Task: find the share of Au replaced by Ni at which the volume per atom of AuSn (NiAs type) reaches 19.3 Å³, within 0.3 Å³. Each run calculates the volume per atom with r2SCAN+rVV10 in the unnamed code. Calculations can be run at 0, 16.7, 50, 83.3 and 100 % and at no other settings.

The search starts at 100 % with a result of 16.8 Å³. The first run was made at an end of the range, and its value falls short of the target. This leaves settings on one side only, and 50 %, run next, gives 19.3 Å³. The tolerance is met, which completes the search after two runs.